For CsZrCuN2 (P-4m2), the aim was to find the share of Cu replaced by Au at which the lattice parameter a reaches 3.89 Å, to within 0.01 Å. The calculations were made with MACE-MPA-0 in MACE 0.3.16. As it stands, we can compute results at 0, 33.3, 66.7 and 100 % and at no other settings.

The calculation at 0 %, the first of the series, gave 3.86 Å. 66.7 % was tried next, because the first run, made at the end of the range of settings, gave a value that was too low and left candidates on one side only. It gave 3.97 Å. On a straight line through the two latest runs, the target falls at about 18 %. The run at 33.3 %, the closest available, gave 3.91 Å. The target of 3.89 Å falls between the results for the neighbouring settings 0 % and 33.3 %. Since neither result is within the tolerance, no setting qualifies. The best available is 33.3 %, with 3.91 Å, and a linear estimate between the two results gives about 20 %.

The following table summarises each run in turn, from first to last.

| share replaced (%) | a (Å) |
|---|---|
| 0 | 3.86 |
| 66.7 | 3.97 |
| 33.3 | 3.91 |